What we set out to find was the pressure that brought the minimum direct gap of SrCaSn2O6 (P4/mmm) to 3.3 eV within 0.1 eV, using TPSS calculations in VASP. Before any of this, the crystal structures had been relaxed with PBEsol. Only the settings 0, 1.5, 3 and 6 GPa are admissible for the calculations.

At 0 GPa, the starting point, the calculation gave 2.8 eV.

That first run, at the outermost setting, gave a value that was too low. Nothing lay past it, so we went the other way to 1.5 GPa, and the result was 2.9 eV.

The linear estimate from the last two runs put the target at about 7.5 GPa, so we went to 6 GPa, the nearest available setting. That gave 3.3 eV.

This was close enough to 3.3 eV, so no further runs were needed.